Selection of a crystal from crystals of space group Pm-3m that contain nitrogen by its density

A crystal with a density of 3.87 g/cm³, to within 0.10 g/cm³, is to be found among 10 crystals of space group Pm-3m that contain nitrogen. Each candidate is calculated in turn with PBE in the unnamed plane-wave code. Known values of the mean atomic mass for the candidates are given in the following table.

```
candidate,mean atomic mass (u)
Ga4AsN3,49
Fe4N,47
Ni3N4,33
AlCu3N4,34
Al3InN4,31
Mo3N4,49
Mn3SiN,41
Be6N,10
ZrTi3N4,36
ZrAl3N4,29
```

Among crystals of space group Pm-3m that contain nitrogen, a higher mean atomic mass has mostly been found together with a higher density in earlier results, and the selection was guided accordingly.

1. Mo3N4 is calculated first. A density of 7.69 g/cm³ is obtained.
2. The last value lies above the target. Moving to a lower mean atomic mass, ZrAl3N4 (29 u) is calculated, and 4.77 g/cm³ is obtained.
3. A crystal with a lower mean atomic mass is required, as the last value is too high. Be6N, whose mean atomic mass is 10 u, yields 1.61 g/cm³.

Outcome of the search: no match found. The interval from 10 u to 29 u in mean atomic mass was pointed to by the data and by the selection rule, and no untried candidate is located there. The closest value, 4.77 g/cm³, belongs to ZrAl3N4.